We look for the biaxial strain in the (100) plane that brings the mean nearest-neighbour distance of GaInCuAgSe4 (I-4) to 2.5176 Å (tolerance 0.0009 Å), using PET-OMat-S in UPET 0.3.1. Runs are possible only at 0, +1, +2 and +3 %.

At +1 %, the first result is 2.5055 Å. The value so far is too low. Since stretching a crystal usually moves its atoms apart, the next run uses +2 %. It gives 2.5112 Å. The last two runs, joined by a straight line, point to about +3.1 %. The next run, at +3 %, the nearest available setting, gives 2.5173 Å. The value falls within the tolerance. No further run is needed.